A band gap of 2.279 eV, within 0.090 eV, is sought among 11 crystals of three elements, calculating the candidates one by one with WC in GPAW. Before these calculations, the structures were relaxed with PBEsol. The table gives the known mean atomic mass of each candidate.

```json
[
  {"candidate": "HfSi3O8 (C2)", "mean atomic mass (u)": 32.6},
  {"candidate": "HfSnO4 (Cmmm)", "mean atomic mass (u)": 60.2},
  {"candidate": "Zn4Te3O (Cm)", "mean atomic mass (u)": 82.5},
  {"candidate": "GeSnO4 (I-4m2)", "mean atomic mass (u)": 42.6},
  {"candidate": "NbTlF8 (Amm2)", "mean atomic mass (u)": 44.9},
  {"candidate": "PbAs2O6 (P-31m)", "mean atomic mass (u)": 50.3},
  {"candidate": "InHgO (P4/mmm)", "mean atomic mass (u)": 110.5},
  {"candidate": "Fe2CoPt (Pmmm)", "mean atomic mass (u)": 91.4},
  {"candidate": "AlCo2Pt (Pmmm)", "mean atomic mass (u)": 85.0},
  {"candidate": "ZrHfCu (I4mm)", "mean atomic mass (u)": 111.1},
  {"candidate": "AgW2O6 (Fm-3m)", "mean atomic mass (u)": 63.5}
]
```

Earlier results for crystals of three elements show that those with a higher mean atomic mass mostly have a smaller band gap. The choice of candidate follows this rule.

For AgW2O6, the first candidate, the band gap comes out as 0.000 eV.

This result is too low, so a crystal with a lower mean atomic mass is taken next: HfSi3O8, with a mean atomic mass of 32.6 u. It gives 5.317 eV.

A linear estimate from the last two results places the target near a mean atomic mass of 50.3 u. The closest remaining candidate is PbAs2O6 (50.3 u), which gives 2.276 eV.

With this value inside the tolerance, the search is complete after three runs.